### Search among aluminium vacancies for a chosen defect formation energy

This entry searches 11 aluminium vacancies for a defect formation energy of 2.190 eV, within 0.400 eV. Each candidate is calculated in turn with PBEsol in Quantum ESPRESSO. Below is the outward shift of the neighbours for every candidate. These values were calculated earlier.

| candidate | crystal structure | defect | mean outward shift of neighbours (Å) |
|---|---|---|---|
| Al3Ga2InN6 | Cm | Al vacancy (site 1 of 3), cell of 35 atoms | 0.225 |
| Al2GaN3 | P3m1 | Al vacancy (site 2 of 2), cell of 23 atoms | 0.236 |
| Al2Cu | antifluorite | Al vacancy, cell of 23 atoms | 0.023 |
| InAlN2 | P3m1 | Al vacancy, cell of 35 atoms | 0.354 |
| GaAlSb2 | Pm | Al vacancy (site 1 of 3), cell of 23 atoms | -0.298 |
| Al3B5N8 | Cm | Al vacancy (site 1 of 3), cell of 31 atoms | 0.020 |
| AlMo3 | Pm-3n | Al vacancy, cell of 31 atoms | -0.048 |
| LaAlO3 | R-3c | Al vacancy, cell of 39 atoms | 0.089 |
| AlGa2InO6 | R3 | Al vacancy, cell of 39 atoms | 0.191 |
| ScAlIn2O6 | R3 | Al vacancy, cell of 39 atoms | 0.211 |
| Al5Cu4Ir | P4/m | Al vacancy (8-fold site), cell of 29 atoms | -0.218 |

Earlier results for aluminium vacancies show that a larger outward shift of the neighbours mostly goes with a higher defect formation energy. This guides the choice of candidates. The Al vacancy in AlGa2InO6 is calculated first. It gives 12.599 eV. Above the target. The search turns to the Al vacancy in GaAlSb2, whose outward shift of the neighbours is -0.298 Å, a smaller value. Its result is 2.120 eV. This crystal is the match. The search took two runs.